A target elastic constant C13 among crystals that contain scandium

Here the search runs over 12 crystals that contain scandium, seeking an elastic constant C13 of 104.6 GPa within 3.0 GPa. We compute one candidate at a time, with r2SCAN in the unnamed code.

For reference, the table below lists the volume per atom of every candidate, taken from earlier calculations.

| candidate | structure | volume per atom (Å³) |
|---|---|---|
| ScZnAlO4 | R3m | 10.78 |
| Sc2O3 | R-3c | 11.68 |
| ScAlAg2O4 | P-3m1 | 12.38 |
| Y3Sc2InP6 | P3m1 | 21.21 |
| YSc4N5 | I4/m | 12.07 |
| Y2ScInN4 | R-3m | 13.30 |
| ScS | NiAs type | 18.02 |
| Sc2AlN3 | I4/mmm | 10.49 |
| CuScO2 | P6_3/mmc | 12.71 |
| ScAlO3 | R32 | 10.06 |
| Sc2Ge | P6_3/mmc | 19.53 |
| Sc2AlGaO6 | R3 | 10.19 |

Among crystals that contain scandium, a larger volume per atom has mostly gone together with a lower elastic constant C13 in earlier results, and we use this to choose.

The search begins with ScZnAlO4, which gives 134.2 GPa.

Too high. The next candidate, Y2ScInN4, has a larger volume per atom (13.30 Å³) and gives 90.4 GPa.

A linear estimate based on the last two results suggests a volume per atom of about 12.48 Å³. We therefore calculate ScAlAg2O4, whose volume per atom of 12.38 Å³ is the nearest remaining, and find 79.9 GPa.

This is a step in the wrong direction: ScAlAg2O4 departs from the target despite the rule of thumb. So the volume per atom does not decide everything, and we carry on. To bring the value up, we pick Sc2O3, whose volume per atom of 11.68 Å³ is smaller. This yields 118.9 GPa.

A straight line through the last two results puts the target at a volume per atom of about 11.94 Å³. Of the candidates left, YSc4N5 comes nearest (12.07 Å³), and it gives 103.5 GPa.

Since the result lies within the tolerance, this is the crystal sought and no further candidates need checking.